### Finding a crystal with a chosen effective electron mass among crystals that contain gallium

Among 8 crystals that contain gallium, one with an effective electron mass of 0.20 mₑ (tolerance 0.03 mₑ) is sought. Each candidate is calculated separately, TM in VASP. Each candidate's band gap is already known from earlier calculations, as listed below.

| candidate | band gap (eV) |
|---|---|
| SrTiGaIr (F-43m) | 0.5 |
| Al2GaSb2P (Imm2) | 0.6 |
| Sr3Ga2O6 (I4/mmm) | 1.2 |
| LiGaC (half-Heusler) | 0.9 |
| Ga2CuPS2 (I-4m2) | 0.6 |
| TiZnGaIr (F-43m) | 0.4 |
| Mg2GaAgTe4 (I-42m) | 1.6 |
| ScGa5N6 (P3m1) | 2.0 |

In earlier results for crystals that contain gallium, band gap and effective electron mass mostly move in opposite directions: a larger band gap goes with a smaller effective electron mass. The next candidate is chosen on that basis.

Run 1, TiZnGaIr: 1.69 mₑ. Too high, so a crystal with a larger band gap is next: ScGa5N6 (band gap 2.0 eV). It gives 0.19 mₑ. The result is close enough to 0.20 mₑ, and the search ends with this crystal.